# The biaxial strain in the (100) plane that gives Hf2Rh (I4/mcm) a chosen density of states near the Fermi level

The task is to find a biaxial strain in the (100) plane for Hf2Rh (I4/mcm). At that biaxial strain in the (100) plane, the density of states near the Fermi level should be 1.256 states/eV per atom, within 0.010 states/eV per atom. Calculations with PBEsol in GPAW answer this. The settings at which a calculation may be performed are restricted to -1, 0, +1 and +2 %.

A first calculation at 0 % gives 1.360 states/eV per atom.
This is too high. One run does not show which way to go. So the second run is at −1 %. It gives 1.403 states/eV per atom.
The last two runs give a straight line. That line hits the target at roughly +2.4 %. So the next run is at +2 %. It yields 1.148 states/eV per atom.
A straight line through the last two runs reaches the target at about +0.7 %. The nearest available setting is +1 %. It gives 1.260 states/eV per atom.
The target is 1.256 states/eV per atom, and this is within the tolerance. We stop here.